Target lattice parameter a for WSnO5 (Cm): search over pressure

Goal: a lattice parameter a of 12.4637 Å for WSnO5 (Cm), within 0.0100 Å, by varying the pressure. All runs use r2SCAN in the unnamed code. Each run must use one of the following settings: 0, 2.5, 5 and 10 GPa.

Run 1 at 0 GPa: 12.5412 Å. The current value is too high. Since pressure usually shortens the lattice parameters, the next run uses 5 GPa, which gives 12.3354 Å.

A straight line through the last two runs reaches the target at about 1.9 GPa. The nearest available setting, 2.5 GPa, gives 12.4584 Å. That is close enough to 12.4637 Å, and no further runs are made.